I am looking for a crystal among 14 crystals of space group I-4m2 that contain nitrogen whose elastic constant C11 is 363.02 GPa, within 20.00 GPa. Each candidate is calculated in turn with PBEsol in the unnamed plane-wave code.

Below, the candidates are listed with their formation energy, taken from earlier calculations.

| candidate | formation energy (eV/atom) |
|---|---|
| ZrHfNb2N4 | -1.534 |
| Zr2HfNbN4 | -1.727 |
| Hf2NbAlN4 | -1.454 |
| Hf4CN2 | -1.370 |
| Ta2Mo2CN | -0.512 |
| TiAlN | -0.865 |
| ZrHf2TiN4 | -1.873 |
| Zr2Mo2CN | -0.548 |
| Ti4CN2 | -1.439 |
| AlGa2In2N5 | -0.473 |
| Ga3In2N5 | -0.301 |
| GaIn2As2N | -0.034 |
| Zr2HfTiN4 | -1.879 |
| ZrTiNb2N4 | -1.530 |

For crystals of space group I-4m2 that contain nitrogen, those whose formation energy is higher have mostly had an elastic constant C11 that is lower, according to earlier results. That guides which candidate comes next.

First candidate: Zr2HfNbN4, with an elastic constant C11 of 635.89 GPa.

Above target. The next choice is TiAlN, with a higher formation energy of -0.865 eV/atom, giving 192.04 GPa.

A linear estimate from the last two results gives a formation energy of about -1.197 eV/atom. The closest remaining candidate is Hf4CN2 (-1.370 eV/atom). Its result is 370.57 GPa.

With this, the crystal that meets the target of 363.02 GPa is found, and the search ends.